Search over biaxial strain in the (001) plane for a target volume per atom in BaRu2As2 (I4/mmm)

The task is to find the biaxial strain in the (001) plane at which the volume per atom of BaRu2As2 (I4/mmm) reaches 21.591 Å³, within 0.020 Å³, using PBE calculations in VASP 6.6.1. Runs are possible at -2.25, -1.5, -0.75 and 0 % only, so the answer has to be one of these settings.

The search begins at 0 %, with a result of 21.700 Å³. So far the result is too high, and because stretching a crystal usually gives it more volume, the search moves to −0.75 %. There the calculation gives 21.583 Å³. That result lies close enough to 21.591 Å³, so no further run is needed. By interpolating between the runs, the setting that gives exactly 21.591 Å³ comes to about −0.699 %.